### Strain along [100] under uniaxial stress and the mean nearest-neighbour distance of Ba2SrTi3O9 (Cmmm): locating a target value

We want the mean nearest-neighbour distance of Ba2SrTi3O9 (Cmmm) to be 2.1228 Å, within 0.0005 Å. The question is which strain along [100] under uniaxial stress gives this. Calculations with PBEsol in VASP 6.6.1 answer it. The runs can be done at -1.2, 0, +1.2 and +2.4 %. No other settings are possible.

The first run is at 0 %. It gives 2.1305 Å.

The value so far is too high. We know that stretching a crystal usually moves its atoms apart. So the next setting is −1.2 %, on the side this points to. It gives 2.1231 Å. This meets the target of 2.1228 Å within the tolerance. The search took two runs.